The task is to find, among 12 sheets that contain molybdenum, a crystal whose effective hole mass is 0.732 mₑ, to within 0.020 mₑ. Each candidate is calculated in turn with PBE+D3(BJ) in VASP 6.6.1. For each candidate, the minimum direct gap is known from earlier calculations:

```
candidate          form  minimum direct gap (eV)
WMoSe4         3 layers                     1.21
WMo2Se3S3  single layer                     1.66
WMo3S8     single layer                     1.79
WMoSe3S        3 layers                     0.95
WMoS4          3 layers                     1.57
MoS2       single layer                     1.79
WMo2Se2S4  single layer                     1.72
MoSe2      single layer                     1.56
W2MoTeS5   single layer                     1.74
WMoTe4     single layer                     1.16
WMoO4      single layer                     1.74
W2MoSe2S4  single layer                     1.75
```

In earlier results for sheets that contain molybdenum, the minimum direct gap and the effective hole mass have mostly moved in opposite directions, so that a larger minimum direct gap usually means a smaller effective hole mass. We follow this pattern when choosing the next candidate. First we calculate WMo2Se3S3 and obtain 0.572 mₑ. That is too low, so the next candidate should have a smaller minimum direct gap: WMoS4, at 1.57 eV. It gives 0.731 mₑ. This crystal therefore meets the target, and the search stops after two runs.